**Choosing the share of Cl replaced by S that gives YCl (sheet) a target density of states near the Fermi level**

The share of Cl replaced by S is varied until the density of states near the Fermi level of YCl (sheet) lies within 0.009 states/eV per atom of 1.152 states/eV per atom. The density of states near the Fermi level is obtained with PBEsol in GPAW. The structures were not relaxed with the method used here but with r2SCAN. Only the settings 0, 5.56, 12.5 and 25 % are available for calculation.

At 25 %, the first run yields 0.966 states/eV per atom. At the starting setting, which lies at one end of the range, the value came out too low. All remaining candidates lie on one side of this setting. Of these, 5.56 % was run next. Its result is 1.086 states/eV per atom.

The last step moved toward the target without reaching it. Going further, the run at 0 % gives 1.153 states/eV per atom. This result matches the target of 1.152 states/eV per atom within the tolerance. The search ends here, after three runs.